**Searching crystals that contain hafnium for a target longitudinal speed of sound**

We search 15 crystals that contain hafnium for a longitudinal speed of sound of 5.85 km/s within 0.10 km/s, calculating each candidate separately with PET-OMat-S in UPET. We already know the mean atomic mass of every candidate, as the following table shows.

| candidate | structure | mean atomic mass (u) |
|---|---|---|
| HfVCo4Si4 | Cmmm | 57.8 |
| ZrHf3Si3Ge | Pm | 97.9 |
| Hf3Sn3N8 | R-3m | 71.7 |
| HfNbO4 | Pc | 55.9 |
| Hf3As2S3 | P-62m | 97.7 |
| Hf5P2CN2 | Cm | 99.4 |
| HfTi2C3 | Immm | 51.7 |
| HfV3O8 | Immm | 38.3 |
| Hf4GaN3 | P6_3/mmc | 103.2 |
| Hf4CdPt | C2/m | 170.2 |
| BaHfMn2O6 | R3 | 52.2 |
| HfW2Si6 | C2/m | 79.4 |
| HfCoF6 | Fm-3m | 43.9 |
| ZrHfSi2 | Pmc2_1 | 81.5 |
| HfTaSi2 | P4/mmm | 103.9 |

Earlier results for crystals that contain hafnium show that those with a higher mean atomic mass mostly have a lower longitudinal speed of sound. This guides the choice among the candidates. For Hf3As2S3, the first candidate, the calculation yields 4.30 km/s. To raise the value, the next candidate is HfTi2C3, with a lower mean atomic mass of 51.7 u. It gives 7.62 km/s. A linear estimate from the last two results places the target near a mean atomic mass of 76.2 u. The closest remaining candidate is HfW2Si6, at 79.4 u, which yields 6.15 km/s. A linear estimate through the last two results gives a mean atomic mass of about 85.1 u for the target. ZrHfSi2, at 81.5 u, comes closest among those left and yields 5.81 km/s. This crystal reaches the target of 5.85 km/s within the tolerance, and the search stops.